Using the unnamed code with PBEsol, we vary the strain along [100] under uniaxial stress for Pt2Si (I4/mmm) until its electron mean free path at 300 K comes to 34.66 nm, within 0.06 nm. Calculations can be done at 0, +0.75, +1.5 and +2.25 % only, which sets the resolution of the answer.

The search begins at +0.75 %, which gives 35.60 nm. The first value is too high, and one point gives no direction. The run at +1.5 % returns 35.19 nm. A linear estimate from the last two runs puts the target near +2.47 %. We run at +2.25 %, the closest available setting, and obtain 34.66 nm. This is within the tolerance, so the search stops here.

Below, the runs described above are listed in the sequence in which they were made.

```
strain (%),electron mean free path at 300 K (nm)
0.75,35.60
1.5,35.19
2.25,34.66
```